Question for this entry: at which biaxial strain in its plane does the mean nearest-neighbour distance of GeBiSbTe4 (single layer) come to 2.9859 Å (within 0.0010 Å)? I answer it with PBEsol runs in GPAW. For this, I am restricted to runs at 0, +1, +2 and +3 %.

At 0 % the result is 2.9658 Å.

So far the result is too low. I know that stretching a crystal usually moves its atoms apart, so the next setting to try was +1 %. It gave 2.9754 Å.

By a straight line through the last two results, the target lies at about +2.1 %. I ran the nearest setting, +2 %, and got 2.9852 Å.

Good enough: the result is within tolerance, and I made three runs in total.